# Effect of biaxial strain in the (0001) plane on the volume per atom of ScAlGaInO6 (R3)

At which biaxial strain in the (0001) plane does the volume per atom of ScAlGaInO6 (R3) reach 10.223 Å³, within 0.040 Å³? Calculations with PET-OMAD-S in UPET answer this question. Calculations can only be run at -3, -1.5, 0, +1.5 and +3 %.

Starting at −3 %, the calculation yields 10.054 Å³. Because stretching a crystal usually gives it more volume, a value that is too low calls for a move toward 0 %. The run there gives 10.406 Å³. According to a straight line through the last two runs, about −1.6 % should meet the target. The run at −1.5 %, the closest setting, gives 10.229 Å³. This lies within the tolerance, and the search ends here.